Searching among crystals of two elements for a chosen minimum direct gap

To find a crystal among 13 crystals of two elements whose minimum direct gap is 0.88 eV, within 0.10 eV, we run rMS-RPBEl calculations in VASP for one candidate at a time.

Earlier calculations give the mean nearest-neighbour distance for every candidate, as listed in the following table.

| candidate | structure | mean nearest-neighbour distance (Å) |
|---|---|---|
| SiSn | zinc blende | 2.62 |
| ZrO2 | P4_2/nmc | 2.07 |
| ZnTe | zinc blende | 2.67 |
| Mg2Ge | antifluorite | 2.79 |
| TiS2 | Pca2_1 | 2.40 |
| ZrS2 | Pca2_1 | 2.54 |
| CdTe | zinc blende | 2.85 |
| AlN | wurtzite | 1.90 |
| SiO2 | P4_12_12 | 1.62 |
| Au2S | Pn-3m | 2.29 |
| TeO3 | R-3c | 1.95 |
| ZrO2 | P2_1/c | 2.09 |
| HfS2 | Pca2_1 | 2.53 |

For crystals of two elements, a larger mean nearest-neighbour distance mostly goes with a smaller minimum direct gap, as earlier results show. We use this to choose among the candidates.

1. A first calculation for Mg2Ge yields a minimum direct gap of 1.17 eV.
2. This is too high, so we turn to a crystal with a larger mean nearest-neighbour distance: CdTe, with 2.85 Å. It gives 0.85 eV.

This is the crystal that was sought, so the search ends here.